Hunting for a particular mean nearest-neighbour distance among crystals of four elements

The task is to find, among 14 crystals of four elements, one with a mean nearest-neighbour distance of 2.48 Å, give or take 0.03 Å. Candidates are calculated one by one with LDA in SIESTA 5.4.2. What we do know beforehand is the mean atomic mass of every candidate, as follows.

```
candidate	structure	mean atomic mass (u)
MgPbSeC	R3m	80.6
Zr2HfTiO8	C222	44.7
YAl2GaN4	C2/m	33.6
BaSrRu2O6	Amm2	52.3
LiBeAgS2	I-4m2	37.6
CoCuAu4Sn2	I4mm	143.5
In4SbAsN2	Pmm2	85.5
Ni2PdIrGe4	Pm	88.3
AlGa2Ag3O6	C2/m	48.8
SrTaNO2	P4mm	62.9
LiAgPbN2	P-4m2	70.0
Sr2LiReO6	I4/m	46.4
RbNaPb2Br6	P4/mmm	100.2
ZnAg2GeS4	I-4	60.2
```

The choice is guided by what earlier results show for crystals of four elements: those with a higher mean atomic mass mostly also have a larger mean nearest-neighbour distance. The first candidate is YAl2GaN4, with a mean nearest-neighbour distance of 2.04 Å. The result falls short, pointing to a crystal with a higher mean atomic mass. We take LiAgPbN2, at 70.0 u, and obtain 2.26 Å. A linear estimate from the two latest results places the target at about 106.4 u in mean atomic mass. RbNaPb2Br6, at 100.2 u, is the closest remaining candidate, giving 3.13 Å. Joining the last two results with a straight line gives a mean atomic mass of about 77.6 u for the target, and among the remaining crystals MgPbSeC (80.6 u) lies nearest. Its result is 2.32 Å. From the last two results, the linear estimate is a mean atomic mass of about 84.5 u. In4SbAsN2 comes nearest among those not yet tried, with 85.5 u, and gives 2.34 Å. To bring the value up, the next choice has a higher mean atomic mass: Ni2PdIrGe4, at 88.3 u, giving 2.38 Å. So the search stops short. Taken together with the rule that has guided it, the results so far place the wanted mean atomic mass between 88.3 u and 100.2 u, and not one of the candidates left to try lies there. Of everything calculated, Ni2PdIrGe4 came nearest, with 2.38 Å.